We searched 14 crystals that contain manganese for a crystal whose density equals 4.841 g/cm³ to within 0.060 g/cm³, calculating one candidate at a time with rigid-ion Morse in LAMMPS. The following table gives the mean atomic mass of each candidate, which was available beforehand.

```
candidate,structure,mean atomic mass (u)
Mn2SiO4,spinel,28.85
ZrMn2SnO6,R3,41.58
MnO,rock salt,35.47
MnNiO2,P4/mmm,36.41
MnSnO3,R-3,44.33
TiMnO3,R3c,30.16
MnSnO3,R3c,44.33
Mn3Co2O5,R-3m,36.27
MgMnO2,C2/m,27.81
Mg3Mn4O7,Immm,28.90
TiMnZnO4,Imma,33.17
ZrMnO3,R-3,38.83
MgMnO2,P3m1,27.81
TiMnO3,Imma,30.16
```

Earlier results for crystals that contain manganese had shown a tendency for those with a higher mean atomic mass to have a higher density as well, and the search made use of this.

1. For MnO, the first crystal calculated, the result was 5.383 g/cm³.
2. As the last result was too high, the search moved to a lower mean atomic mass and took TiMnO3 (R3c) (30.16 u), giving 4.658 g/cm³.
3. As the last result was too low, the search moved to a higher mean atomic mass and took TiMnZnO4 (33.17 u), giving 4.876 g/cm³.

This crystal was therefore the one sought, and the search ended.